## Minimum direct gap of Be4I5Br3 (P1) as a function of pressure

The target is a minimum direct gap of 4.899 eV ± 0.030 eV for Be4I5Br3 (P1). The required pressure is found from HSE06@PBE runs in GPAW 26.7.0. Before these calculations, each structure was relaxed with r2SCAN+D3(BJ). Calculations are available only at 0, 0.5, 1 and 1.5 GPa.

Starting at 0.5 GPa gives 5.204 eV.

Since the result is too high and a single run fixes no direction, 0 GPa is tried next and gives 5.407 eV.

The last step moved the wrong way. The next run, at 1.5 GPa, gives 4.901 eV.

With this result within tolerance, the search for 4.899 eV ends.